Which biaxial strain in the (001) plane brings Sn (I4_1/amd) to the set Fermi velocity

Target: a Fermi velocity of 12.80 ×10⁵ m/s for Sn (I4_1/amd), within 0.04 ×10⁵ m/s, to be reached by adjusting the biaxial strain in the (001) plane. Runs use PBEsol in SIESTA. We can run at -1, 0, +1 and +2 %, nothing in between.

A first calculation at −1 % yields 13.11 ×10⁵ m/s. First run at an end of the range: too high. Remaining settings all lie on one side, and +1 % is next, with 12.89 ×10⁵ m/s.

The last two runs give a linear estimate of about +1.8 %. Nearest available: +2 %, with 12.69 ×10⁵ m/s. Search ends without a match. 12.80 ×10⁵ m/s lies between the results of the neighbours +1 % and +2 %, yet both miss the tolerance. +1 % comes closest at 12.89 ×10⁵ m/s, and linear interpolation puts the target near +1.4 %.